Here we search 15 crystals of three elements for a minimum direct gap of 2.775 eV, to within 0.200 eV. Each candidate is calculated in turn with mBJ, using VASP. Before these calculations, the crystal structures were relaxed with PBE. Each candidate's mean atomic mass is already available. Here they are.

| candidate | mean atomic mass (u) |
|---|---|
| Lu2Al3N5 (Immm) | 50.09 |
| MgMn2Se3 (Cmcm) | 61.85 |
| Mg4Te3Se (Cm) | 69.87 |
| ScInO3 (P6_3/mmc) | 41.55 |
| MgZnO2 (Pmn2_1) | 30.42 |
| ScIn3O6 (P-3m1) | 48.54 |
| TaAlO4 (Cmc2_1) | 45.32 |
| GaBAs2 (P-4m2) | 57.59 |
| Al2SiO5 (Pnnm) | 20.26 |
| GaInSb2 (P-4m2) | 107.02 |
| AlAuO2 (P6_3/mmc) | 63.99 |
| Cu2PbO2 (C2/c) | 73.26 |
| NaReO4 (I4_1/a) | 45.53 |
| Ag3BS3 (R-3c) | 61.51 |
| BSbO3 (P2_1/m) | 36.11 |

For crystals of three elements, earlier data suggest the mean atomic mass and the minimum direct gap mostly move in opposite directions: a higher mean atomic mass usually means a smaller minimum direct gap. This steers the search.

1. Candidate one is GaBAs2, and it gives 1.198 eV.
2. Below target. Next is ScInO3, chosen for its lower mean atomic mass (41.55 u), and it gives 4.149 eV.
3. By a straight line through the two latest points, the target corresponds to a mean atomic mass of about 49.02 u. We pick ScIn3O6, at 48.54 u, and get 2.883 eV.

This crystal fits the target, and the search ends here.